Matching a target Young's modulus within a set of crystals that contain aluminium

The goal is a Young's modulus of 261.7 GPa, within 7.0 GPa, among 12 crystals that contain aluminium. The candidates are calculated one by one with SevenNet-l3i5 in SevenNet.

We start from the formation energy of each candidate, which earlier calculations provide, as shown in the following table.

```
candidate,formation energy (eV/atom)
Al3NiIrRu (P4mm),-0.787
Al6GaBP8 (F-43m),-0.519
AlIn3Bi4 (P-43m),0.033
Al5GaAs5P (P3m1),-0.246
MnAlCoNi (P4mm),-0.353
Al2Ga3InN6 (Pm),-0.674
Al4P3N (P-43m),-0.674
YAl2GaN4 (P2/m),-0.916
GaAlSb2 (Pmc2_1),-0.146
LaTiAl2O6 (P-3m1),-2.889
Al6CoRu3 (P3m1),-0.505
AlGaAg2Se4 (Aem2),-0.493
```

For crystals that contain aluminium, earlier results suggest that the formation energy and the Young's modulus mostly move in opposite directions, so those with a higher formation energy tend to have a lower Young's modulus. This guides the choice.

The first candidate is Al6CoRu3, and its Young's modulus comes out as 118.5 GPa. Because the result is too low, we choose YAl2GaN4 next, whose formation energy of −0.916 eV/atom is lower. Its value is 260.8 GPa. This is the crystal we were looking for, so the search ends here, after two runs.